# Biaxial strain in the (001) plane required for a given mean nearest-neighbour distance of NbAlPb2O6 (P4/mmm)

At what biaxial strain in the (001) plane does NbAlPb2O6 (P4/mmm) have a mean nearest-neighbour distance of 2.1154 Å, within 0.0008 Å? Calculations with MACE-MPA-0 in MACE 0.3.16 answer this. Calculations are available only at the following settings: -1, 0, +1 and +2 %.

The first run, at 0 %, gives 2.1176 Å.

The value so far is too high. Since stretching a crystal usually moves its atoms apart, the next setting is -1 %, on the side this points to. It gives 2.1137 Å. Between -1 % and 0 %, which are neighbours among the available settings, the result passes through 2.1154 Å, yet neither run lands within the tolerance. The search ends with -1 % as the closest, at 2.1137 Å. Interpolating linearly gives about -0.6 %.